**Matching a wanted ionisation energy across films with (010) faces**

Among 10 films with (010) faces, one with an ionisation energy of 5.43 eV within 0.07 eV is sought. r2SCAN calculations in VASP 6.6.1, one candidate at a time. Below are the band gaps of all candidates, as calculated earlier.

| candidate | crystal structure | film | band gap (eV) |
|---|---|---|---|
| ScAlIn2N4(010) | Cm | 6.8 Å | 1.684 |
| In4AsP3(010) | Cm | 8.4 Å | 1.725 |
| LiBO2(010) | P2_1/c | 4.4 Å | 6.088 |
| In3SbAsP(010) | Imm2 | 8.9 Å | 0.905 |
| GaIn2SbAs2(010) | Cm | 8.6 Å | 1.201 |
| CaLiN(010) | Pnma | 3.6 Å | 0.398 |
| BaCSNCl(010) | P2_1/m | 4.6 Å | 4.668 |
| AlGa2In2P5(010) | Cm | 4.0 Å | 2.234 |
| AlInBSb3(010) | Cm | 6.2 Å | 0.276 |
| ZrHfSe4(010) | P2_1/m | 4.0 Å | 1.852 |

Among films with (010) faces, those with a larger band gap have mostly had a higher ionisation energy in earlier results, which guides the search. The first candidate, AlGa2In2P5(010), gives 5.82 eV. The value is above the target, so the next candidate has a smaller band gap. This is In4AsP3(010) (1.725 eV), which gives 5.53 eV. Linear estimate for band gap: about 1.549 eV. Next ScAlIn2N4(010), the nearest remaining at 1.684 eV: 5.06 eV. The results and the search rule point to a band gap between 1.684 eV and 1.725 eV. No untried candidate falls inside that range, so the search stops here. The closest was In4AsP3(010), at 5.53 eV.